The question is at which shear strain between [001] and [100] the mean nearest-neighbour distance of ZrZnCu2Se4 (I-42m) reaches 2.4680 Å, within 0.0004 Å. Calculations with MACE-MPA-0 in MACE answer it. The available runs are limited to 0, +1.5, +3 and +4.5 %.

At +1.5 %, the first run gives 2.4708 Å. This is too high. One run does not show which way to go. So a second run is made at 0 %. It gives 2.4737 Å.

By a linear estimate from the last two runs, the target lies at about +2.9 %. The next run is at +3 %, the closest setting. It gives 2.4680 Å. The result is close enough to the target. The search took three runs.

For reference, the runs are listed below in the order in which they were made.

```
strain (%)  mean nearest-neighbour distance (Å)
1.5                                      2.4708
0                                        2.4737
3                                        2.4680
```